You want to know what biaxial strain in the (001) plane brings the minimum direct gap of AlGaCu2S4 (I-4) to 3.192 eV, give or take 0.006 eV. I find out with PBE0 in the unnamed code. I relaxed the crystal structures beforehand with PBE, a different method from the one behind these values. The available runs cover -3, -2, -1 and 0 %, with nothing in between.

I start at 0 % and get 3.095 eV. A value below the target came from the very first run, which used an extreme setting. Only the settings on the opposite side are left, and -1 % is tried next, giving 3.143 eV.

A straight line through the last two results points to about -2.0 %. I run -2 %, the closest setting available, and it gives 3.194 eV. That is within the tolerance, and the search stops here.